The aim is to find, among 10 crystals of space group P-4m2, a crystal whose shear modulus is 40.2 GPa to within 2.0 GPa. Candidates are calculated one after another using PBEsol in VASP 6.6.1.

Values of the volume per atom, known from earlier calculations, are listed for all candidates below.

| candidate | volume per atom (Å³) |
|---|---|
| KYMgN2 | 21.2 |
| LuYNi2Sb2 | 20.1 |
| Al3CuP2Te2 | 23.5 |
| HfTaC2 | 14.6 |
| In3CuP2Te2 | 27.5 |
| Ga3CuP2Te2 | 23.3 |
| Mg4Te3Se | 31.4 |
| GeC3 | 8.5 |
| GaAlAs2 | 22.8 |
| CuInS2 | 20.8 |

For crystals of space group P-4m2, previous results indicate that the shear modulus is mostly lower where the volume per atom is larger. The choice of candidates is guided accordingly.

The first candidate is GeC3, with a shear modulus of 234.7 GPa.

The last value being too high, In3CuP2Te2 follows, with a larger volume per atom of 27.5 Å³. It returns 25.1 GPa.

A linear estimate places the target at a volume per atom of about 26.1 Å³. The closest remaining choice, Al3CuP2Te2 with 23.5 Å³, returns 32.7 GPa.

Drawing a straight line through the last two points gives a volume per atom of approximately 19.6 Å³. Among the candidates not yet calculated, LuYNi2Sb2 (20.1 Å³) is nearest, and it gives 64.7 GPa.

From the last two results, a straight line indicates a volume per atom of roughly 22.7 Å³. GaAlAs2, whose volume per atom of 22.8 Å³ is nearest among those left, gives 41.1 GPa.

This candidate satisfies the target within the tolerance, which completes the search after five runs.